At which pressure does the change in volume per atom of LaFeAsO (P4/nmm) reach -9.01 %, within 0.40 %? This section answers the question with PBEsol calculations in Quantum ESPRESSO 7.5. You may choose only among 4, 8, 12 and 16 GPa, since no other settings can be run.

The search begins with a run at 4 GPa, which gives -3.58 %. The first run was made at an extreme setting, and the result was above the target. This leaves settings on one side only. We therefore try 8 GPa next and obtain -6.53 %. If we draw a straight line through the last two results, it meets the target at roughly 11.4 GPa. We use the closest setting, 12 GPa, and obtain -9.12 %. With this result close enough to -9.01 %, the search ends after three runs.